The target is a volume per atom of 17.66 Å³ for Sb2I2F11 (C2), within 0.01 Å³. The setting to vary is the strain along [001] under uniaxial stress. Each run uses rev-vdW-DF2 in VASP. The available settings are -2.25, -1.5, -0.75 and 0 %, and no others.

Start at 0 %. The result is 17.71 Å³. The value so far is too high. We know that stretching a crystal usually gives it more volume. So the next setting is −0.75 %. It gives 17.66 Å³. This meets the target 17.66 Å³. No further runs are needed.